Among 11 crystals of space group P2_1/c, one with a band gap of 2.9 eV within 0.2 eV is sought. Candidates are calculated one after the other with GLLB-SC using GPAW 26.7.0. Prior to these calculations, the crystal structures were relaxed with PBE. The mean atomic mass of each candidate is already known and is listed in the following table.

```
candidate  mean atomic mass (u)
HfO2                       70.2
LiYO2                      32.0
CsBSe3                     76.1
SnPSe3                     77.3
SiGeO4                     27.5
GePSe3                     68.1
NbNO                       41.0
HfSnO4                     60.2
GeSnO4                     42.6
HfS2                       80.9
TaNO                       70.3
```

In selecting candidates, use is made of the observation, based on earlier results for crystals of space group P2_1/c, that a higher mean atomic mass is mostly associated with a smaller band gap. For TaNO, the first crystal considered, the band gap comes out as 3.5 eV. Since the result exceeds the target, the next candidate is chosen with a higher mean atomic mass. This is CsBSe3, with a mean atomic mass of 76.1 u, and its calculation yields 3.0 eV. The deviation from the target lies within the tolerance. This crystal is accordingly the one sought, found after two runs.